At which thickness of a film with (010) faces does the mean nearest-neighbour distance of LiBC5 (Amm2) reach 1.542 Å, within 0.004 Å? Calculations with PBE in Quantum ESPRESSO should answer this. The available settings are 3.8, 7.6, 11.5 and 15.3 Å, and no others.

A first run at 3.8 Å comes out at 1.456 Å. We started at the end of the range, and the result came out too low. That leaves settings on one side only. Next is 7.6 Å, which gives 1.498 Å. The direction is right but the step was too short. Going further, to 11.5 Å, gives 1.528 Å. Closer, but not there yet. We continue to 15.3 Å and get 1.542 Å. This meets the target, and we stop.